The biaxial strain in the (0001) plane at which the mean nearest-neighbour distance of NaInO2 (R-3m) reaches 2.3093 Å, within 0.0020 Å, was sought by calculations at the AM05 level with VASP. No runs can be carried out except at 0, +1.2, +2.4 and +3.6 %.

The starting point was 0 %, for which 2.2716 Å was found. A value that is too low has been obtained up to this point. Since stretching a crystal usually moves its atoms apart, the setting +1.2 % is selected next, and the result is 2.2836 Å. A linear estimate from the two most recent runs gives about +3.8 %. Since +3.6 % is the nearest available setting, it was used. The result was 2.3085 Å. The tolerance is met, and the search is concluded with three runs in total.